MgGeN2 (P3m1): adjusting biaxial strain in the (0001) plane to reach a wanted minimum direct gap

The aim here is a minimum direct gap of 0.37 eV for MgGeN2 (P3m1), accurate to 0.01 eV, and the setting to vary is the biaxial strain in the (0001) plane. All runs use PBE in Quantum ESPRESSO. For the structures themselves we relied on a previous relaxation with PBEsol. We should keep in mind that runs can only be made at the following settings: -2, -1, 0 and +1 %.

The first run, at 0 %, gives 0.27 eV.

The value is below the target. With a single point the direction is not yet known, so a second run follows at -1 %. It gives 0.37 eV.

This is within the tolerance, and the search is complete after two runs.